### A target density among crystals that contain selenium

Here the target is a density of 5.8 g/cm³, within 0.1 g/cm³. There are 9 crystals that contain selenium to choose from. We work through them one at a time with PBE in VASP 6.6.1.

The mean atomic mass of each candidate is known in advance. Here it is.

| candidate | structure | mean atomic mass (u) |
|---|---|---|
| CdSnTeSe | P4/mmm | 109.4 |
| Tl2CdSe2O6 | R-3m | 70.5 |
| BaLi2SnSe4 | P-42_1m | 73.2 |
| Zn2Cd2Se3S | Fmm2 | 78.1 |
| InAgSe2 | P4/mmm | 95.2 |
| InCuSe2 | I-42d | 84.1 |
| Mn2SeS | R-3m | 55.2 |
| HfSe2 | P2_1/c | 112.1 |
| AgSe | zinc blende | 93.4 |

For crystals that contain selenium, earlier results link mean atomic mass and density. Where the mean atomic mass is higher, the density is mostly higher too. That steers the search. We begin with HfSe2. It gives 7.9 g/cm³. That is too high. So we pick a crystal with a lower mean atomic mass: Zn2Cd2Se3S, whose mean atomic mass is 78.1 u. It gives 5.1 g/cm³. Drawing a straight line through the last two results suggests a mean atomic mass of about 86.6 u. Next is InCuSe2, which comes nearest with 84.1 u. It returns 5.5 g/cm³. A straight line through the last two results puts the target at a mean atomic mass of about 88.6 u. Of the candidates left, AgSe comes nearest, at 93.4 u, and it gave 5.8 g/cm³. That is the crystal we wanted. It took four runs.